At which share of In replaced by Ga does the bulk modulus of InP (zinc blende) come to 70 GPa, within 1 GPa? Calculations with PET-MAD-S 1.6+D3(BJ) in UPET 0.3.1 answer this. The available settings are limited to 0, 25, 50, 75 and 100 %, and no runs are possible between or beyond them.

A first run at 100 % gives 81 GPa. The starting setting sat at the edge of what is available, and the value it produced is too high. That leaves only settings on one side. Running 75 % next gives 78 GPa. From the last two runs, a linear estimate places the target near 8 %. The run at 0 %, the nearest available setting, gives 67 GPa. The straight line through the last two points crosses the target at about 20 %. Running at 25 %, the closest available setting, gives 70 GPa. That is within the accepted range of the target, so the search finishes here.